## Finding the pressure that gives La2ScAlO6 (P4/mmm) a chosen lattice parameter c

Which pressure brings the lattice parameter c of La2ScAlO6 (P4/mmm) to 7.7550 Å, give or take 0.0030 Å? Runs with PBE in CP2K 2026.2 settle it. The available runs cover 0, 1.5, 3 and 4.5 GPa and nothing in between.

At 0 GPa, the first calculation yields 7.8159 Å. The value so far is too high. Since pressure usually shortens the lattice parameters, the next setting to try is 1.5 GPa, which gives 7.7945 Å. Drawing a straight line through the last two points puts the target near 4.3 GPa. The closest setting we can use is 4.5 GPa, and it yields 7.7531 Å. This result falls inside the tolerance, and the search stops here.

The table below lists every run described above, in the order in which it was made.

```json
[
  {"pressure (GPa)": 0, "c (Å)": 7.8159},
  {"pressure (GPa)": 1.5, "c (Å)": 7.7945},
  {"pressure (GPa)": 4.5, "c (Å)": 7.7531}
]
```